The aim was a strain normal to the plane of 0.4 % for TeO3 (R-3c), within 0.1 %, by varying the biaxial strain in the (10-10) plane. Calculations used rMS-RPBEl in VASP. Only -1.6, -0.8, +0.8 and +1.6 % are available as settings for the runs.

At -1.6 %, the result is 0.9 %. It is known that a crystal that is stretched in a plane usually gets thinner across it. The result so far was too high, so the next setting was +0.8 %. This gave -0.4 %. A straight line through the last two runs reaches the target at about -0.68 %. The nearest available setting is -0.8 %, which gives 0.4 %. This is within the tolerance, and the search ends.